Adjusting biaxial strain in the (11-20) plane to reach a chosen minimum direct gap in Si (P6_3/mmc)

I wanted to find the biaxial strain in the (11-20) plane at which the minimum direct gap of Si (P6_3/mmc) reaches 0.986 eV, within 0.010 eV, using PBEsol calculations in VASP. The available settings are limited to 0, +1, +2 and +3 %, and I have no runs at any other value.

Starting point: 0 %, result 1.208 eV. Because the first result was too high at the extreme setting, only one side of the range is left to search. I took +1 % next and obtained 1.153 eV. The direction was right, the step too small. At +2 % I obtained 1.080 eV. The linear estimate from the two latest runs is +3.3 %. Taking the nearest setting, +3 %, I obtained 0.993 eV. The result lies within the tolerance of the target, so no further runs are needed.

For reference, I collect every run from this section below, in the order they were carried out.

| strain (%) | minimum direct gap (eV) |
|---|---|
| 0 | 1.208 |
| 1 | 1.153 |
| 2 | 1.080 |
| 3 | 0.993 |